This entry records a search over thickness of a film with (001) faces for Pt2Mo (Immm). The target is a density of states near the Fermi level of 0.897 states/eV per atom, within 0.030 states/eV per atom, and each run is a PBEsol calculation in GPAW 26.7.0. The available runs cover 4.1, 8.3, 12.4 and 16.5 Å and nothing in between.

At 16.5 Å the result is 0.764 states/eV per atom. My first run used a setting at one end of the available range, and the value came out too low. That left only the settings on one side. I ran 8.3 Å next, and it gave 0.909 states/eV per atom. That is close enough, so no further runs were needed.